Using the unnamed code with r2SCAN+D3(BJ)-ATM, the effective electron mass is calculated for candidates from 8 crystals of space group Cm that contain oxygen, one at a time, until one reaches 0.236 mₑ within 0.050 mₑ.

The candidates and their band gap, as obtained in earlier calculations, are tabulated below.

```
candidate	band gap (eV)
CaMg2ZnCd2O6	1.77
In2SiGeO7	3.23
TaNbAl2O8	4.15
MgZn3Cd2O6	0.99
Mg2Zn3CdO6	1.61
Al2SiGeO7	4.60
Sc2SiGeO7	5.07
Ga2SiGeO7	3.63
```

For crystals of space group Cm that contain oxygen, previous results indicate that the effective electron mass is mostly larger where the band gap is larger, and the search makes use of this.

The search starts with CaMg2ZnCd2O6, which gives 0.289 mₑ. This is too high, so a crystal with a smaller band gap comes next: Mg2Zn3CdO6, whose band gap is 1.61 eV. It gives 0.244 mₑ. This is the crystal that was sought, and the search ends here.